**Ti3VO8 (P-4m2): transverse strain against strain along [001] under uniaxial stress**

Which strain along [001] under uniaxial stress brings the transverse strain of Ti3VO8 (P-4m2) to -0.24 %? We accept results within 0.05 %. Each run is done with VASP at the PBE level. Runs are only possible at -1.6, -0.8, +0.8 and +1.6 %.

We start at +1.6 %. The result is -0.46 %. So far the result is too low. From physics, a crystal that is stretched in one direction usually shrinks across it. The next setting is chosen on the side this points to. +0.8 % gives -0.23 %. This value is close enough to the target of -0.24 %. The search took two runs. Interpolated between the runs, the setting for exactly -0.24 % is about +0.835 %.